Finding the share of Co replaced by Ni that gives Al2Co (antifluorite) the wanted volume per atom

The question here is what share of Co replaced by Ni brings the volume per atom of Al2Co (antifluorite) to 15.24 Å³, to within 0.01 Å³. Calculations with PET-OMat-S in UPET 0.3.1 answer it. The runs are limited to the following settings: 0, 25, 50, 75 and 100 %.

The first calculation, at 50 %, gives 15.15 Å³. That's too low, and one run doesn't show which way to go, so the next is at 25 %. It gives 15.14 Å³.

Moving away from the target means turning back. At 75 % the result is 15.19 Å³. Still short of the target in the right direction, so I continued to 100 % and got 15.24 Å³. Close enough to the target of 15.24 Å³. Done after four runs.

Below is the full list of runs, in the order I made them.

```
share replaced (%)	volume per atom (Å³)
50	15.15
25	15.14
75	15.19
100	15.24
```